A search over the pressure for a target minimum direct gap of MgO (rock salt)

I ask at which pressure the minimum direct gap of MgO (rock salt) reaches 7.373 eV, within 0.020 eV, and answer this with PBE0@PBE calculations in GPAW. All structures were relaxed with r2SCAN prior to the calculations reported here. The settings available to me were 0, 1.5, 3, 4.5 and 6 GPa, and I have no results in between.

I start at 0 GPa and obtain 7.315 eV.

I began at an extreme of the setting range and obtained a value below the target. That left settings on one side only, and I continued with 1.5 GPa, which yielded 7.405 eV. I end this search without a suitable setting. The target of 7.373 eV falls between the results of the neighbouring settings 0 GPa and 1.5 GPa, and both lie outside the tolerance. The better of them is 1.5 GPa, giving 7.405 eV. A straight-line estimate between them puts the target near 1.0 GPa.